## Searching crystals that contain cadmium for a target Debye temperature

This search covers 12 crystals that contain cadmium. The goal is a Debye temperature of 230.0 K, within 9.0 K. Each candidate is calculated in turn with MACE-MPA-0 in MACE.

The mean atomic mass is already known for each candidate. It is listed below.

```
candidate,structure,mean atomic mass (u)
MgCdTe2,I-42d,98
Cd2SiSnN4,Pc,53
CdPb2S3,P-3m1,104
BeCdSn2As4,I-42m,82
MgZn4CdO6,Cmmm,41
Cd2MoSiO6,Fm-3m,44
Mn2GaCdNi4,R-3m,66
ZnIn4CdS8,F-43m,64
Lu2CdS4,spinel,84
Zn3CdO4,I-42m,47
MgCdO2,Cm,42
ZnCd2HgSe4,Pm,101
```

Candidates are chosen with one trend in mind. In earlier results for crystals that contain cadmium, those with a higher mean atomic mass mostly show a lower Debye temperature.

Candidate one is Mn2GaCdNi4. Its calculated Debye temperature is 310.9 K.

The last result is too high. A higher mean atomic mass should help, so BeCdSn2As4 (82 u) is calculated. It gives 230.3 K.

The result is within the tolerance of the target. This crystal is the answer, found after two runs.